**Dependence of the mean nearest-neighbour distance of Al2Cu (antifluorite) on biaxial strain in the (001) plane**

The aim was to find the biaxial strain in the (001) plane at which the mean nearest-neighbour distance of Al2Cu (antifluorite) reached 2.458 Å, within 0.003 Å. This was determined by calculations with PBEsol in GPAW. Runs were possible only at the following settings: -3, -1.5, 0, +1.5 and +3 %.

The first run, at 0 %, gave 2.485 Å. The current value was too high, and because stretching a crystal usually moves its atoms apart, the search turned to the side this implied. At -1.5 % the result was 2.471 Å. The last two results, joined by a straight line, pointed to roughly -2.9 %. Since -3 % was the nearest available setting, the run was made there, giving 2.459 Å. This value satisfied the tolerance set for the target, and the search finished after three runs in total.